# Screening crystals that contain silicon for a specified minimum direct gap

The aim is to find, among 8 crystals that contain silicon, one with a minimum direct gap of 6.5 eV, within 0.2 eV. Candidates are calculated one by one with r2SCAN+rVV10 in VASP 6.6.1. Structure relaxation was done separately, with r2SCAN, before these calculations.

Known values of mean atomic mass for the candidates:

```
candidate  structure  mean atomic mass (u)
ZrHf2SiO8       Cmmm                  50.4
ZrSi2GeO8         P3                  29.0
SnSiO4        I4_1md                  35.1
HfSi2GeO8         P3                  36.3
SiO2           I-42d                  20.0
SiBi12O20        I23                  86.5
SiGe2           Imma                  57.8
CaAg2SiO4      I-42m                  43.5
```

The choice follows a trend seen in earlier results for crystals that contain silicon: where the mean atomic mass is higher, the minimum direct gap is mostly smaller.

Starting with ZrSi2GeO8 gives a minimum direct gap of 5.2 eV. This is too low, so the next candidate has a lower mean atomic mass: SiO2, with 20.0 u. It gives 6.4 eV. It matches the target of 6.5 eV. Search complete after two runs.